Finding a crystal with a chosen formation energy among crystals that contain hafnium

The question in this section is which of 10 crystals that contain hafnium has a formation energy of -3.1739 eV/atom, to within 0.1000 eV/atom. The formation energy was calculated one candidate at a time with SevenNet-0 in SevenNet 0.13.0.

The following table lists the known mean atomic mass of each candidate.

```
candidate   structure  mean atomic mass (u)
Zr2HfTiSe8      P-4m2                  86.7
HfSi2O6            C2                  36.7
Hf3SiO8          Cmmm                  57.6
Ba2Hf3PbO9     P4/mmm                  77.4
ZrHfS4         P4/mmm                  66.3
HfCo2WSi2      Pmc2_1                  89.4
Sr3Hf2SnO9     P4/mmm                  58.8
ScHfCo4         F-43m                  76.5
SrHf2SnO6      P4/mmm                  65.9
HfNb3O8          Pmmm                  48.8
```

For crystals that contain hafnium, earlier results suggest that a higher mean atomic mass usually goes with a higher formation energy. This trend helped to decide which candidate to try next. I began with Sr3Hf2SnO9, which gives -3.0134 eV/atom. Since the result is too high, I moved to Hf3SiO8, whose mean atomic mass is lower at 57.6 u, and this gives -3.2487 eV/atom. The result is within the tolerance of the target, which means this is the crystal being looked for. The search took two runs.